### Target band gap of YGaIn2N4 (Pm): determination of the pressure

The pressure is sought at which YGaIn2N4 (Pm) has a band gap of 1.059 eV within 0.006 eV. Each run is an r2SCAN calculation in VASP. Calculations are available only at 0, 1.5, 3 and 6 GPa.

At 0 GPa, the first result is 1.026 eV. The first run used an extreme setting and gave a value that is too low, which leaves settings on one side only. The next is 1.5 GPa, giving 1.059 eV. The target 1.059 eV is met within the tolerance, which ends the search after two runs.